Which share of Ga replaced by Al brings the mean nearest-neighbour distance of Ga2O3 (R-3c) to 1.874 Å? We accept results within 0.004 Å. Each run is done with SevenNet at the SevenNet-l3i5+D3(BJ) level. The list of possible settings is fixed: 0, 25, 50, 75 and 100 %. Runs at other settings are not possible.

At 50 %, the first calculation gives 1.889 Å. We are above the target. With one point the direction is unclear, so the next run is at 25 %. It yields 1.913 Å. From a linear estimate, the target lies at about 66 %. We pick 75 %, the nearest available setting, and get 1.875 Å. At 75 %, the result of 1.875 Å is close enough to 1.874 Å. We stop here after three runs.

The table below lists every run described above, in the order it was made.

\begin{tabular}{lr}
\hline
share replaced (\%) & mean nearest-neighbour distance (Å) \\
\hline
50 & 1.889 \\
25 & 1.913 \\
75 & 1.875 \\
\hline
\end{tabular}